At what pressure does the volume per atom of Sc3AlInN5 (R3m) come to 10.65 Å³, within 0.01 Å³? This is settled by calculations with PET-MAD-S 1.6 in UPET 0.3.1. No settings other than 0, 2, 4 and 6 GPa were accessible to the calculations.

The first run, at 0 GPa, gives 10.93 Å³. It is known that pressure lowers the volume per atom. As the current value is too high, the next run uses 2 GPa and gives 10.83 Å³. A straight line through the last two runs reaches the target at about 5.6 GPa. The nearest available setting, 6 GPa, gives 10.64 Å³. The search thus ends after three runs, the target of 10.65 Å³ being met within the tolerance.